A target effective hole mass among crystals of four elements

The aim is a crystal with an effective hole mass of 0.931 mₑ, within 0.030 mₑ, chosen from 9 crystals of four elements. Candidates are calculated one by one with PBEsol+SOC in GPAW. I should add that the structures themselves were relaxed earlier with PBEsol, not with the method used for these values.

The table below lists the minimum direct gap of every candidate, taken from earlier calculations.

| candidate | structure | minimum direct gap (eV) |
|---|---|---|
| AlGa5As2P4 | Cm | 1.31 |
| MgScSe2I | I-4m2 | 1.68 |
| Sc2AlInN4 | I-4m2 | 1.51 |
| ZnCd3Se2S2 | Cmm2 | 0.75 |
| CaZn2CdO4 | Amm2 | 0.78 |
| Al3GaAs2P2 | Pm | 1.15 |
| Li3NbTe3S | R3m | 1.88 |
| Li3VTe3S | R3m | 1.14 |
| CsKMgTe2 | P-4m2 | 1.38 |

For crystals of four elements, I know from earlier results that the effective hole mass mostly rises with the minimum direct gap. Where I need a larger effective hole mass, I pick a candidate whose minimum direct gap is larger.

Starting with AlGa5As2P4, I get 0.193 mₑ.

That is too low, so I turn to a crystal with a larger minimum direct gap: Li3NbTe3S, at 1.88 eV. It gives 0.919 mₑ.

This is close enough to the target of 0.931 mₑ, so I stop here with this crystal after two runs.